**A worked search: the band gap of crystals of space group P2_1**

Which of 12 crystals of space group P2_1 had a band gap of 4.82 eV, within 0.20 eV? To find out, we calculated the band gap of one candidate at a time, using LAK in VASP 6.6.1. We did not relax the structures in this step. They had already been relaxed with PBE.

We already had the mean atomic mass of all candidates, as shown in the table below.

\begin{tabular}{lr}
\hline
candidate & mean atomic mass (u) \\
\hline
ScTaO4 & 48 \\
ZrTiO4 & 34 \\
CoNiSiGe & 55 \\
Pd2AsPBr2 & 80 \\
SiGeO4 & 27 \\
ZrHfO4 & 56 \\
ZrTiSe4 & 76 \\
Ru2Sb2TeS & 101 \\
Mn2AlSb & 65 \\
Ru2SiGe & 76 \\
Al2GaSbN2 & 46 \\
ZrTiS4 & 45 \\
\hline
\end{tabular}

Our choice was guided by earlier results for crystals of space group P2_1. In those, a higher mean atomic mass had mostly come with a smaller band gap.

The search started with Pd2AsPBr2. The calculation gave 0.19 eV. The last value was too low, so we looked for a lower mean atomic mass. With 34 u, ZrTiO4 fit, and it gave 3.13 eV. The result was below the target. We therefore picked SiGeO4, with a lower mean atomic mass of 27 u, and got 4.70 eV. That was close enough, and we had found the crystal we were after.